The question here concerns AlNi3 (Cu3Au type): what share of Ni replaced by Pt brings its volume per atom to 12.7 Å³, give or take 0.2 Å³? Calculations with PBEsol, carried out in VASP, provide the answer. Runs can be made at 0, 16.7, 50, 83.3 and 100 %, but not at values in between or beyond these.

At 0 %, the initial run gives a value of 10.9 Å³. The first run already used a setting at one end of the available range, and its value came out too low. Only settings on one side of it are therefore left to try, so the search moves on to 50 %, which gives 12.8 Å³. This lies within the tolerance of the target, so the search ends here. An interpolation between the runs places the setting for exactly 12.7 Å³ at about 47.4 %.